For Nb2Ge2BiSb (P4mm), I'm looking for the share of Nb replaced by Ta that gives a density of 9.71 g/cm³ ± 0.10 g/cm³, using PET-OMat-S in UPET. For this check, the available settings are 0, 25, 50, 75 and 100 %, so the answer has to come from one of those.

Run 1 at 0 % comes out at 9.09 g/cm³. The value from the first run is too low, and that run used the end setting of the range. So the only settings worth trying are on the opposite side. With 50 % the result is 10.31 g/cm³.

The last two runs, joined by a straight line, hit the target at roughly 25 %. 25 % is the nearest setting I can use, and it gives 9.70 g/cm³. This one is inside the tolerance, and the search ends with three runs.